## Thickness of a film with (001) faces needed for a chosen band gap in NaF (rock salt)

Which thickness of a film with (001) faces brings the band gap of NaF (rock salt) to 5.732 eV within 0.005 eV? Runs with PBEsol in Quantum ESPRESSO answer this. Calculations exist for 6.9, 9.3, 11.6 and 13.9 Å and for no other settings.

A first calculation at 6.9 Å returns 5.656 eV.

The first run used an end setting and gave a value that was too low. Only settings on one side remain. The next is 11.6 Å, which gives 5.729 eV.

This is within the tolerance, so the search ends.